## Locating a target value of change in volume per atom among cadmium-doped crystals

We sought, among 10 cadmium-doped crystals, a crystal with a change in volume per atom of 0.74 %, within 0.10 %. The change in volume per atom was calculated for one candidate at a time with PBEsol in VASP 6.6.1.

For reference, the values of distance to the site's neighbours obtained in earlier calculations are summarised below for all candidates.

| candidate | crystal structure | defect | mean distance to neighbours (Å) |
|---|---|---|---|
| AlGaIn2Sb3As | Amm2 | Cd-doped, cell of 32 atoms | 2.736 |
| Ti3Al8Mo | Imm2 | Cd-doped, cell of 24 atoms | 2.829 |
| Cu2AgSn | P-6m2 | Cd-doped, cell of 32 atoms | 2.685 |
| Li4Zn4As3P | P-43m | Cd-doped, cell of 24 atoms | 2.630 |
| ZnAl4Ni | I422 | Cd-doped, cell of 24 atoms | 2.635 |
| AgAuPd2 | P2/m | Cd-doped, cell of 32 atoms | 2.835 |
| Li3Mg3Ag2 | Amm2 | Cd-doped, cell of 32 atoms | 2.951 |
| Ga4PN3 | P3m1 | Cd-doped, cell of 32 atoms | 2.196 |
| Ga2HgTe4 | I-4 | Cd-doped, cell of 35 atoms | 2.788 |
| InGaZnO4 | R3m | Cd-doped, cell of 28 atoms | 2.140 |

Earlier results for cadmium-doped crystals show that those with a larger distance to the site's neighbours mostly have a smaller change in volume per atom, and this trend was used to guide the choice of candidates. For Cd-doped ZnAl4Ni, taken first, the result is 2.73 %. As the result exceeds the target, we turned to Cd-doped Li3Mg3Ag2, whose distance to the site's neighbours is larger (2.951 Å). The calculated value is 0.23 %. A linear estimate from the two most recent results places the target near a distance to the site's neighbours of 2.887 Å. The nearest remaining candidate is Cd-doped AgAuPd2, with 2.835 Å, which yields 0.79 %. This crystal is therefore the one sought, and the search ends here.